Finding the pressure at which W4Si7Ge (Amm2) reaches a given density

Exercise: at which pressure does the density of W4Si7Ge (Amm2) reach 10.28 g/cm³, within 0.01 g/cm³? We answer this with MACE-MPA-0 calculations in MACE 0.3.16. Consider only 0, 2, 4 and 8 GPa, since runs at any other setting are not possible here.

The run at 0 GPa returns 10.14 g/cm³.

With the value too low, the next setting is chosen on the side indicated by the fact that pressure raises the density. This is 2 GPa, and the result is 10.21 g/cm³.

A linear estimate based on the last two runs gives about 4.0 GPa. At 4 GPa, the nearest available setting, the result is 10.28 g/cm³.

The value is accepted. In total, three runs were made.

For reference, every run is collected in the following table, in order of execution.

| pressure (GPa) | density (g/cm³) |
|---|---|
| 0 | 10.14 |
| 2 | 10.21 |
| 4 | 10.28 |